At which biaxial strain in the (001) plane does the in-plane stress of In5AsP4 (I-4m2) reach 1.1 GPa, within 0.1 GPa? We answer this with r2SCAN calculations in VASP 6.6.1. Only the settings -1.5, -0.75, +0.75 and +1.5 % are available, so the search is limited to these values.

Run one is at +0.75 %. It gives 0.7 GPa. So far the result is too low. We know that more stretching needs more tensile stress, so the next run uses +1.5 %. It gives 1.3 GPa. We end the search without a match. The neighbouring settings +0.75 % and +1.5 % bracket the target of 1.1 GPa, yet both miss the tolerance. +1.5 % comes closest, giving 1.3 GPa, and a linear estimate puts the target at about +1.25 %.